# Finding the isotropic strain at which Rh (fcc) attains a chosen pressure

Using LDA in the unnamed code, I searched for the isotropic strain at which the calculated pressure of Rh (fcc) equals 14 GPa to within 1 GPa. Calculations can be carried out only at the following settings: -3, -2.5, -2, -1.5, -1, -0.5, +0.5, +1, +1.5, +2, +2.5 and +3 %.

The initial calculation at -2.5 % resulted in 29 GPa. Given that compressing the lattice raises the pressure, and that the value so far was too high, the appropriate next setting was -0.5 %. At this setting I found 5 GPa. With the target enclosed by the runs at -2.5 % and -0.5 %, the next calculation used -1.5 % and yielded 16 GPa. The target lies between the results at -1.5 % and -0.5 %, so I next ran at -1 %, between the two, and obtained 10 GPa. For the adjacent settings -1.5 % and -1 %, the results enclose 14 GPa but remain outside the tolerance. I found the closest agreement for -1.5 %, with 16 GPa. Linear interpolation between -1.5 % and -1 % suggests that the target corresponds to about -1.33 %.